Calculations with AM05 in SIESTA were run to find the thickness of a film with (10-10) faces that brings the minimum direct gap of CdTe (wurtzite) to 1.522 eV, within 0.040 eV. Before these calculations, all structures had been relaxed with PBE. At present, runs can be set up at 4, 8.1, 12.1 and 16.2 Å only.

The first run, at 12.1 Å, gives 1.321 eV. With the value below the target and only one run so far, a second run at 4 Å is needed. It yields 1.915 eV. The target lies between the results at 4 Å and 12.1 Å, so the next run is at 8.1 Å, between them. It gives 1.527 eV. The target of 1.522 eV is met within the tolerance, and no further runs are needed.

The table below gives every run in the order of execution.

| thickness (Å) | minimum direct gap (eV) |
|---|---|
| 12.1 | 1.321 |
| 4 | 1.915 |
| 8.1 | 1.527 |